Of 12 crystals that contain aluminium, one is sought whose elastic constant C33 is 73 GPa, within 9 GPa. Runs use PET-OMAD-S in UPET 0.3.1, one candidate after another. The table lists the volume per atom for each candidate, taken from earlier calculations.

```
candidate	volume per atom (Å³)
Al3PN2 (I-4m2)	13.204
Al2AsP (R-3m)	16.953
CaAl2Si2 (P-3m1)	20.615
Al2AsP (P-4m2)	21.625
Al2GaN3 (I-4m2)	10.784
AlAs (NiAs type)	18.021
AlIn4Sb4As (R3m)	32.165
TiAlN2 (I-42d)	11.239
AlW2N3 (P3m1)	11.210
ZnAlInSe4 (I-4)	24.839
Al4Sb3As (P3m1)	27.500
Al6PN5 (P3m1)	11.720
```

Earlier results for crystals that contain aluminium show that those with a larger volume per atom mostly have a lower elastic constant C33. This guides the choice here, though the rule is drawn from crystals that contain aluminium only. First candidate: Al2AsP (R-3m). It gives 140 GPa. Since the value is too high, CaAl2Si2 is chosen for its larger volume per atom of 20.615 Å³. Its result is 75 GPa. That result meets the target of 73 GPa, and the search stops after two runs.